Among 10 crystals that contain copper, we search for one whose formation energy equals -1.777 eV/atom to within 0.040 eV/atom. Each candidate is calculated in turn with PBEsol in VASP.

Each candidate's mean atomic mass, known beforehand, appears in the table below.

| candidate | structure | mean atomic mass (u) |
|---|---|---|
| Ti2GaCuS6 | R3 | 42.14 |
| InCu6AuS4 | R-3 | 68.44 |
| MnCu2Sb | Heusler | 75.95 |
| AlGaCu2O4 | C2/m | 35.97 |
| NiCuAuSn | Pmm2 | 109.48 |
| ZnCuO2 | P-4m2 | 40.23 |
| GaCu2Ag | F-43m | 76.17 |
| CoNiCuAgSn4 | P2/m | 95.49 |
| NiCu2PbS4 | I-4 | 65.15 |
| Fe5CuSe6 | P-3m1 | 68.05 |

Within crystals that contain copper, earlier results link a higher mean atomic mass to a higher formation energy in most cases, which offers a guide for the search. The first candidate is GaCu2Ag, and its formation energy comes out as -0.001 eV/atom. As the value is too high, the next candidate should have a lower mean atomic mass. For AlGaCu2O4, with 35.97 u, the calculation gives -1.774 eV/atom. This crystal is therefore the one being looked for, and the search stops.